We search 8 films that contain gallium for an ionisation energy of 4.916 eV, within 0.030 eV, calculating one candidate at a time with r2SCAN in VASP.

Earlier calculations give the band gap for every candidate, as shown in the following table.

| candidate | crystal structure | film | band gap (eV) |
|---|---|---|---|
| Ga4BSb2As3(11-20) | R3m | 8.0 Å | 0.75 |
| GaBP2(11-20) | R3m | 7.1 Å | 1.03 |
| Ga3As2P(010) | Imm2 | 17.8 Å | 1.21 |
| Ga3AlAs4(11-20) | P3m1 | 8.0 Å | 1.76 |
| AgGaS2(110) | I-42d | 10.0 Å | 2.10 |
| Al4GaAs5(010) | Cm | 6.0 Å | 0.65 |
| GaInAsN(11-20) | R3m | 5.4 Å | 0.37 |
| Ga2SeS(100) | Pmn2_1 | 9.3 Å | 1.38 |

Earlier results for films that contain gallium show that those with a larger band gap mostly have a higher ionisation energy. This trend guides the choice of candidates.

The first candidate is Al4GaAs5(010), with an ionisation energy of 5.581 eV.

Above the target, the search moves to a smaller band gap and takes GaInAsN(11-20) (0.37 eV). This gives 4.888 eV.

With a result inside the tolerance, this is the crystal sought, found after two runs.